Here we search for one setting. What pressure brings the mean nearest-neighbour distance of ZnS (wurtzite) to 2.28 Å? We accept any result within 0.01 Å. The runs use UPET with PET-OMAD-S. The answer must come from the settings we can actually run. Those are 0, 2.5, 5 and 7.5 GPa, and only those.

Our starting point is 0 GPa. There the value is 2.32 Å.

Physics tells us that pressure usually brings the atoms closer together. The value is too high, so we step to 5 GPa. The result is 2.28 Å.

That meets the tolerance. No further runs are needed.